The search concerned 11 crystals that contain oxygen. A band gap of 5.2 eV, with a tolerance of 0.2 eV, was to be found, and the candidates were calculated one at a time at the HSE06+D3(BJ) level with the unnamed code. Prior to these calculations, the structures were relaxed with LDA. The mean atomic mass, already known for each candidate, is listed in the following table.

| candidate | structure | mean atomic mass (u) |
|---|---|---|
| MgZnAl4O8 | F-43m | 23.26 |
| LuNbSiGeO8 | I-4m2 | 41.38 |
| ZrHfO4 | P-4m2 | 55.62 |
| InAgO2 | P3m1 | 63.67 |
| Sr2ZrTiO6 | I4/m | 41.03 |
| NbAlSiGeO8 | I-4m2 | 29.05 |
| LaNbSiGeO8 | I-4m2 | 38.38 |
| ZnAl2O4 | spinel | 26.19 |
| MgAl2O4 | spinel | 20.32 |
| ScAgO2 | P3m1 | 46.21 |
| YNbSiGeO8 | I-4m2 | 34.21 |

Earlier results for crystals that contain oxygen show that those with a higher mean atomic mass mostly have a smaller band gap. This is used to guide the choice of candidates.

The first candidate was MgAl2O4, for which a band gap of 7.4 eV was obtained. The value exceeds the target. Accordingly, YNbSiGeO8, whose mean atomic mass is higher at 34.21 u, was calculated next and yielded 4.6 eV. Drawing a straight line through the previous two results pointed to a mean atomic mass of about 31.23 u. Among those left, NbAlSiGeO8 (29.05 u) was closest. Its result was 5.1 eV. This crystal is therefore the one that was sought, and the search is ended.